Aim: find the pressure at which AlGaIn2N4 (P3m1) has a density of 6.166 g/cm³, within 0.020 g/cm³. Method: revPBE, run in SIESTA 5.4.2. The available settings are 0, 3, 6, 9 and 12 GPa, and no others.

A first run is made at 0 GPa. It gives 5.701 g/cm³.

The value so far is too low. Since pressure raises the density, the next setting is 6 GPa, on the side this points to. It gives 5.944 g/cm³.

On a linear estimate the target lies at about 11.5 GPa. The nearest setting that can be used is 12 GPa. It gives 6.155 g/cm³.

That meets the target: at 12 GPa the value is 6.155 g/cm³, against 6.166 g/cm³, after three runs.